Calculations with SevenNet-l3i5 in SevenNet, one candidate at a time, are used to find which of 10 crystals that contain niobium has a maximum zone-centre phonon frequency without LO shift of 1324.6 cm⁻¹, within 20.0 cm⁻¹.

The table below lists the mean nearest-neighbour distance for each candidate, taken from earlier calculations.

\begin{tabular}{lrr}
\hline
candidate & structure & mean nearest-neighbour distance (Å) \\
\hline
Ti2NbMoN4 & P3m1 & 2.1540 \\
Hf3NbS8 & P-4m2 & 2.5252 \\
ZrHfNb2WN5 & Imm2 & 2.1961 \\
K8NbGaO8 & C2/m & 2.2348 \\
NaNb2HO6 & R3 & 1.7902 \\
HfTaNbC3 & I4mm & 2.2449 \\
Sr3ZrNb2O9 & P-3m1 & 2.2199 \\
Ti3NbSi8 & C222 & 2.5477 \\
NaNbAl2O6 & P4mm & 1.9318 \\
NbSi5SnC5 & Pm & 1.9339 \\
\hline
\end{tabular}

Since earlier results for crystals that contain niobium show the maximum zone-centre phonon frequency without LO shift mostly falling as the mean nearest-neighbour distance rises, we choose candidates with this in mind. Starting with HfTaNbC3, we find a maximum zone-centre phonon frequency without LO shift of 653.8 cm⁻¹. This is too low, so we turn to a crystal with a smaller mean nearest-neighbour distance: NaNb2HO6, with 1.7902 Å. It gives 1316.4 cm⁻¹. That matches the target of 1324.6 cm⁻¹, and the search is complete.